Looking for the pressure that puts the volume per atom of Fe2PdRu (P4/mmm) at 13.39 Å³ to within 0.03 Å³, using MACE-MPA-0 calculations in MACE 0.3.16. The available settings are limited to 0, 2, 4, 6 and 8 GPa, and the answer must be sought among these.

Run 1 at 0 GPa gives 13.68 Å³. 2 GPa is the next setting to try, since the current value is too high and pressure lowers the volume per atom. It comes out at 13.52 Å³. From a straight line through the two latest results, the target should be near 3.6 GPa. At 4 GPa, the closest option, the result is 13.37 Å³. That is within the tolerance, so the search stops here after three runs.